WC calculations in Quantum ESPRESSO, done one candidate at a time, are used to find which of 12 crystals that contain sulfur has a band gap within 0.090 eV of 4.992 eV. The structures were not relaxed with the method used for these calculations. They come from an earlier relaxation with PBE.

Each candidate is listed with its mean atomic mass, which is known beforehand.

| candidate | mean atomic mass (u) |
|---|---|
| Ga2S3 (Cc) | 47.13 |
| MgZn3Se2S2 (P3m1) | 55.31 |
| NaMo3S3 (P6_3/m) | 58.15 |
| Na2SO4 (Fddd) | 20.29 |
| Na2ZnS2 (P2_1/c) | 35.10 |
| Li2CuTeS3I (Cm) | 53.51 |
| Sn2TeS (P4/mmm) | 99.27 |
| Pb2SeS (Pmmn) | 131.36 |
| CuAgS (Cmcm) | 67.83 |
| La2Se2S (P-6m2) | 93.56 |
| MgMnS2 (Cm) | 35.84 |
| GaInS3 (P6_3/mmc) | 56.14 |

The choice is guided by earlier results for crystals that contain sulfur, in which a higher mean atomic mass mostly goes with a smaller band gap.

We start with Sn2TeS, which gives 0.000 eV. Since the result is below the target, the next candidate should have a lower mean atomic mass. We choose Na2SO4 (20.29 u), which gives 4.985 eV. That is within the tolerance, so the search ends with this crystal.